# Dependence of the mean nearest-neighbour distance of TaNbAg2O6 (R3) on biaxial strain in the (0001) plane

We sought the biaxial strain in the (0001) plane at which the mean nearest-neighbour distance of TaNbAg2O6 (R3) reaches 2.0368 Å within 0.0010 Å, using rev-vdW-DF2 calculations in CP2K. Calculations are available only at the following settings: -2, -1, 0, +1 and +2 %.

An initial calculation at 0 % yields 2.0306 Å. Because stretching a crystal usually moves its atoms apart, a value that is too low indicates on which side the target lies. The next run was therefore made at +2 % and yielded 2.0431 Å.

Drawing a straight line through the two most recent runs gives an estimate of about +1.0 %. The nearest setting available is +1 %, which yields 2.0368 Å. With the target of 2.0368 Å reproduced within the tolerance, the search is complete.